# Finding the strain along [1-100] under uniaxial stress at which BiFeO3 (R3c) reaches a set mean nearest-neighbour distance

The task is to find the strain along [1-100] under uniaxial stress at which BiFeO3 (R3c) has a mean nearest-neighbour distance of 2.0583 Å, within 0.0007 Å. The runs use CHGNet 0.3.0 in the chgnet package. At settings other than -3, -2, -1 and 0 %, no runs are possible.

The first run, at -3 %, gives 2.0541 Å. The value so far is too low. Since stretching a crystal usually moves its atoms apart, the next setting is -2 %, which gives 2.0585 Å. The search therefore ends here, after two runs, with a result close enough to 2.0583 Å. Between the runs, an interpolation gives about -2.05 % for exactly 2.0583 Å.